**Dependence of the minimum direct gap of Zn3CdS4 (P3m1) on strain along [0001] under uniaxial stress, with a search for a set value**

The question addressed here is at which strain along [0001] under uniaxial stress the minimum direct gap of Zn3CdS4 (P3m1) equals 1.48 eV to within 0.01 eV. Calculations with PBE in the unnamed code are used to answer it. The available runs are restricted to the settings 0, +0.8, +1.6 and +2.4 %.

The initial run is made at 0 % and gives 1.53 eV.

Because the initial run was made at the extreme setting and its value was too high, the search could continue in one direction only. At +0.8 % the value is 1.48 eV. The result agrees with the target of 1.48 eV within the tolerance, so no further run is needed.